**Finding the thickness of a film with (10-10) faces that gives PdBi (NiAs type) the wanted work function**

The task is to find the thickness of a film with (10-10) faces that brings the work function of PdBi (NiAs type) to 4.21 eV, within 0.02 eV, using PBE in CP2K. For the structures, we used ones already relaxed with PBEsol, a separate method from the one used here. Our options for the calculation are 3.7, 7.4, 11.1 and 14.7 Å. Any answer has to be one of these.

Starting with 7.4 Å, the result is 4.31 eV. Too high, then. With a single point there's no telling which direction helps, so we try 14.7 Å and get 4.17 eV. With the target somewhere between 7.4 Å and 14.7 Å, we pick 11.1 Å between them, and the result is 4.21 eV. So we are within the tolerance of the target and can stop here.